### Search among crystals that contain tungsten for a target density

Which of 12 crystals that contain tungsten has a density of 7.6 g/cm³, within 0.4 g/cm³? I calculated the density with LDA in SIESTA, one candidate at a time.

For all candidates, the mean atomic mass was known beforehand. It is listed here.

```
candidate  structure  mean atomic mass (u)
TiWO5           Amm2                 44.53
WClO2         P4/mmm                 62.82
WMo3Te8           Pm                124.37
TiWN             R3m                 81.90
Sr2NbWO6        P4/m                 54.80
TaNbW5Mo         R3m                161.13
WTeSe         P6_3mc                130.14
WMo        CsCl type                139.90
ReWMo2Se8       Pmm2                 99.48
NbWSe2S2       P-6m2                 83.13
Ba2CaWO6        I4/m                 59.46
Ir2RuWO8        Cmm2                 66.45
```

I relied on a trend seen in earlier results for crystals that contain tungsten: where the mean atomic mass is higher, the density is mostly higher as well.

I started with WTeSe, which gives 9.9 g/cm³. That is too high, so I turned next to a crystal with a lower mean atomic mass: WMo3Te8, whose mean atomic mass is 124.37 u. It gives 8.4 g/cm³. Too high, so I looked for a lower mean atomic mass and took ReWMo2Se8 (99.48 u). The result is 8.5 g/cm³. Here the result for ReWMo2Se8 went against the rule of thumb, away from the target. Since the mean atomic mass does not settle it, the search continues. Since the result is too high, the next candidate has a lower mean atomic mass. I chose TiWN (81.90 u), which gives 11.6 g/cm³. The rule of thumb failed for TiWN, whose result moved away from the target. The mean atomic mass is not the only factor, so I went on with the search. Since the result is too high, the next candidate has a lower mean atomic mass. I chose TiWO5 (44.53 u), which gives 5.8 g/cm³. The linear estimate from the last two results is a mean atomic mass of about 56.13 u. Among the remaining crystals, Sr2NbWO6 with 54.80 u is nearest, and its result is 7.3 g/cm³. This is the crystal sought, with a value that matches 7.6 g/cm³ within the tolerance.